Target: a mean nearest-neighbour distance of 2.207 Å, within 0.001 Å, for In3B3AsP5 (P3m1). Setting varied: strain along [0001] under uniaxial stress. Method: PBE in VASP 6.6.1. The accessible settings are limited to -2, -1, 0, +1 and +2 %.

The first run, at 0 %, gives 2.194 Å. The value so far is too low. Since stretching a crystal usually moves its atoms apart, the next run uses +2 %, which gives 2.207 Å. The value falls within the tolerance, and no further runs are needed.